Search over share of S replaced by Te for a target mean nearest-neighbour distance of ZrSO (P2_13)

The question addressed is at which share of S replaced by Te the mean nearest-neighbour distance of ZrSO (P2_13) reaches 2.310 Å, within 0.006 Å. This is answered by MACE-MPA-0 calculations in MACE. Only the settings 0, 25, 50, 75 and 100 % are available for the runs.

A first run was made at 25 %, giving 2.281 Å. A second run at 0 % was needed, because the value was too low and one run alone gives no direction. It yielded 2.266 Å. Drawing a straight line through the last two results gives about 73 % for the target. At 75 %, the nearest setting available, 2.344 Å was found. According to a straight line through the last two points, the target lies at about 42 %. A run at the nearest setting, 50 %, yielded 2.310 Å. The value is accepted, since it falls within the tolerance of the target. The search ends after four runs.